Problem: which of 15 crystals that contain aluminium has a density of 4.083 g/cm³, within 0.200 g/cm³? The density is calculated with PET-OMat-S in UPET, one candidate at a time.

The mean atomic mass of each candidate is already known:

```
candidate           mean atomic mass (u)
Li2AlGaO4 (C2/m)                    21.8
Al5Ni2 (C2/m)                       36.0
Al2FeRh (Heusler)                   53.2
TiAl2 (I4_1/amd)                    33.9
Al5Cu4Ag (Cm)                       49.7
TaAlSn2O6 (P4/mmm)                  54.1
Al2PN (Ima2)                        24.7
Li2Al3Ga (Pmmm)                     27.4
YTiAl2O6 (P-3m1)                    28.7
AlB2N3 (Imm2)                       15.1
AlSb (P4/mmm)                       74.4
TiAlIn4As5P (Cm)                    78.3
Al2In3Sb5 (Imm2)                   100.7
DyAl (CsCl type)                    94.7
AlCuAg2 (P3m1)                      76.6
```

To choose the next candidate, use the trend seen earlier for crystals that contain aluminium: those with a higher mean atomic mass mostly have a higher density.

First comes TaAlSn2O6. Its density is 7.291 g/cm³. To bring the value down, Li2AlGaO4 is taken next, since its mean atomic mass is lower (21.8 u). The result is 4.157 g/cm³. That matches the target of 4.083 g/cm³, and the search stops after two runs.